Among 12 crystals of space group R3m, I looked for one with a density of 9.00 g/cm³ to within 0.30 g/cm³. The calculations were done with SevenNet-l3i5 in SevenNet, one candidate at a time.

We already know the mean atomic mass of all the candidates. They are listed here:

```
candidate,mean atomic mass (u)
AlGaIn2P4,56.3
Ga2BiP,94.8
In2PN,68.7
Hf4CrCN4,83.4
MgHfZn3O6,45.0
Al2Cd4AuIr,111.6
Al2Ga3P5,41.8
MgGa2O4,32.5
AgPd2Sn,109.9
Mg3AlGaO6,24.1
MgSnBi2,140.2
ZrHf2SnS8,68.6
```

Among crystals of space group R3m, a higher mean atomic mass has mostly gone with a higher density in earlier results. That helped decide which candidate to try.

First came ZrHf2SnS8. Its density came out at 5.41 g/cm³. Too low, so the search moved to a higher mean atomic mass. The next candidate, Al2Cd4AuIr with 111.6 u, gave 9.06 g/cm³. That matches the target of 9.00 g/cm³ within the tolerance, so this is the crystal I was looking for. It took two runs to find it.